Question: at which strain along [100] under uniaxial stress does the effective hole mass of TaBiO4 (Cmc2_1) reach 1.372 mₑ, within 0.002 mₑ? I answer it with PBE calculations in VASP 6.6.1. The settings available to me are -0.75, 0, +0.75 and +1.5 %, and no others.

I start at 0 %, which gives 1.445 mₑ. Too high. With a single run I cannot tell the direction, so I make a second run at +0.75 %, which gives 1.378 mₑ. That moved the right way but not far enough, so I go further, to +1.5 %. It gives 1.372 mₑ. That is inside the tolerance, and I need no further runs.